Question: which of 10 crystals of space group P-6m2 reaches an elastic constant C44 of 44.17 GPa, within 6.00 GPa? I answer it one calculation at a time, with PET-OMat-S in UPET. Earlier calculations give the formation energy of each candidate:

```
candidate	formation energy (eV/atom)
K3In3Bi2	-0.117
Hf4AlGeC2	-0.792
InCu2Sb	-0.005
Ti2BrN	-0.922
Na2LiCuS2	-0.914
ScTaInC	-0.556
Ta4VN5	-1.172
ZrTa4N5	-1.255
ZrTa2N3	-1.071
Ta4AlInC2	-0.485
```

Earlier results for crystals of space group P-6m2 show that those with a higher formation energy mostly have a lower elastic constant C44. I use this to choose candidates. First candidate: Ta4VN5. Result: 175.08 GPa. The result is above the target, so the next pick has a higher formation energy. That is Ta4AlInC2, with -0.485 eV/atom, and it gives 123.31 GPa. Too high. Moving to a higher formation energy, the next choice is InCu2Sb (-0.005 eV/atom), which yields 41.09 GPa. So this is the one, and I stop here.